What we want is the share of Cl replaced by F at which NaCl (rock salt) has a mean nearest-neighbour distance of 2.599 Å, give or take 0.020 Å. To find it, we run PBEsol calculations in GPAW. The runs available to us cover 0, 25, 50, 75 and 100 %, and nothing in between.

The first run, at 75 %, gives 2.490 Å.

That's too low, and from one run we can't tell which way to move, so the next run is at 100 %. It gives 2.316 Å.

From a linear estimate based on the last two runs, the target should be near 59 %, so the next run is at 50 %, the nearest available, giving 2.607 Å.

Here the result is inside the tolerance, and the search is done after three runs.